I look among 14 crystals that contain cadmium for one with a formation energy of -3.17 eV/atom within 0.10 eV/atom, calculating each candidate in turn with SevenNet-l3i5 in SevenNet 0.13.0. The volume per atom of each candidate is known from earlier calculations and is listed below.

```
candidate    structure  volume per atom (Å³)
ZnCdTeSe           R3m                29.692
CdPbSe2           R-3m                26.645
MnCdTeSe            Cm                30.605
GaInCdSe4          I-4                28.562
GaCd4CuO6         P2/m                12.712
Cd5Te2SeS2         R3m                30.744
Mg3CdF8           P2/m                12.508
Zn2CdHg3Te6       P3m1                34.386
Sr5CdO6           Pmmm                16.948
MnCdTe2         P4/mmm                26.914
Lu2CdSiO6          R-3                11.889
MgCd7O8             Cm                16.443
ZnCd2F6          P-3m1                12.866
Ga2Cd4O7      P6_3/mmc                14.338
```

Earlier results for crystals that contain cadmium show that those with a larger volume per atom mostly have a higher formation energy. I used this to choose among the candidates. Starting with MnCdTe2, I obtain a formation energy of -0.17 eV/atom. That is too high, so I take a crystal with a smaller volume per atom next: Mg3CdF8, with 12.508 Å³. It gives -3.21 eV/atom. With this result, the search is complete. This is the crystal I was after.